Tuning the strain normal to the plane of IrRe3 (I4/mmm) by varying the biaxial strain in the (001) plane

At which biaxial strain in the (001) plane does the strain normal to the plane of IrRe3 (I4/mmm) come to -0.745 %, within 0.200 %? We answered this with MACE-MPA-0 calculations in MACE. Only -2, -1, +1 and +2 % are available as settings for the runs.

A first calculation at -2 % yields 1.592 %.

The current result is too high. Because a crystal that is stretched in a plane usually gets thinner across it, the search moved to +1 %, which gave -0.734 %. The target was -0.745 %, and this result is within the tolerance. The search ended after two runs.